Which pressure gives AlNiCu2 (F-43m) a Fermi velocity of 8.207 ×10⁵ m/s, within 0.007 ×10⁵ m/s? To find out, we calculate the Fermi velocity with PBEsol in VASP at several settings. The choice is restricted to 0, 1.5, 3 and 6 GPa, since these are the only settings at which a run can be made.

The search opens with a run at 0 GPa, which gives 8.169 ×10⁵ m/s. An extreme setting was used first, and it produced a value below what we want. The search can only go one way from there. The next run, with 1.5 GPa, gives 8.207 ×10⁵ m/s. The search is finished, since this value is close enough to 8.207 ×10⁵ m/s. It took two runs.